Using PBEsol in the unnamed plane-wave code, I looked for the biaxial strain in the (0001) plane that brings the density of Si3N4 (P6_3/m) to 3.303 g/cm³, to within 0.006 g/cm³. Keep in mind that we can run it at -2.4, -1.6, -0.8 and 0 %, and at no other setting.

The first run, at 0 %, gave 3.179 g/cm³. Up to now the value is too low. It is known that stretching a crystal usually lowers its density. Following that, the search moves on to -0.8 %, where the result is 3.219 g/cm³. The linear estimate from the two latest runs is about -2.48 %. At -2.4 %, the nearest setting available, the result was 3.299 g/cm³. That meets the target within the tolerance, so there was no need to go further. In all, the search used three runs.